At what pressure does the minimum direct gap of ZnSiN2 (P3m1) reach 2.03 eV, within 0.01 eV? We answer this with G0W0@PBE calculations in VASP 6.6.1. Relaxation of the crystal structures had been carried out earlier, with PBEsol. Runs are limited to 0, 1.5, 3 and 4.5 GPa, and no intermediate settings are available.

Starting at 3 GPa, we obtain 2.08 eV.

Because this is above the target and one run cannot show the trend, a second run at 0 GPa is needed. It yields 1.97 eV.

From the last two runs, a linear estimate puts the target at roughly 1.6 GPa. The run at 1.5 GPa, the nearest available setting, gives 2.03 eV.

This lies within the tolerance, and the search is complete after three runs in total.

A summary of these runs, in the order in which they were performed, is given in the following table.

| pressure (GPa) | minimum direct gap (eV) |
|---|---|
| 3 | 2.08 |
| 0 | 1.97 |
| 1.5 | 2.03 |